# The substitution energy of antimony-doped crystals: locating a match

Among 11 antimony-doped crystals, which one has a substitution energy of 1.2 eV (within 0.1 eV)? We compute candidates singly with PBE+D3(BJ) in VASP. For each candidate, the table gives the change in volume per atom known from earlier calculations.

| candidate | crystal structure | defect | change in volume (%) |
|---|---|---|---|
| Mo2Se3S | P3m1 | Sb-doped, cell of 36 atoms | 1.02 |
| ZrTeSe | P-6m2 | Sb-doped, cell of 24 atoms | 2.44 |
| GaInSe2 | R3m | Sb-doped, cell of 28 atoms | 0.56 |
| Mo2Te2SeS | P3m1 | Sb-doped, cell of 24 atoms | −0.58 |
| WMo2Se3S3 | Cm | Sb-doped, cell of 27 atoms | 0.32 |
| Sn5Se9S | P3m1 | Sb-doped, cell of 45 atoms | −0.56 |
| ZrHfSe2S2 | Pm | Sb-doped, cell of 24 atoms | −0.43 |
| WMo3TeS7 | P3m1 | Sb-doped, cell of 36 atoms | 2.06 |
| WMo3S8 | Imm2 | Sb-doped, cell of 24 atoms | 3.64 |
| ReMoTe2S2 | P3m1 | Sb-doped, cell of 24 atoms | −0.15 |
| NbMo3S8 | Pmm2 | Sb-doped, cell of 24 atoms | 2.48 |

To choose candidates, we use a trend from earlier results: among antimony-doped crystals, a larger change in volume per atom mostly comes with a higher substitution energy.

1. We start with Sb-doped ReMoTe2S2, which gives −0.3 eV.
2. We need a larger change in volume per atom and take Sb-doped WMo3TeS7, with 2.06 %. It returns 4.2 eV.
3. Fitting a straight line to the last two results places the target at a change in volume per atom of about 0.59 %. Sb-doped GaInSe2, at 0.56 %, is the closest of those left, and its result is 1.9 eV.
4. A straight line through the last two results places the target at a change in volume per atom of about 0.10 %. Among the remaining candidates, Sb-doped WMo2Se3S3 comes nearest, with 0.32 %, and gives 1.8 eV.

We now compare the remaining candidates with the range that the search rule and the results define: a change in volume per atom between −0.15 % and 0.32 %. None of them lies inside it, and the search closes here. The nearest value so far is 1.8 eV, for Sb-doped WMo2Se3S3.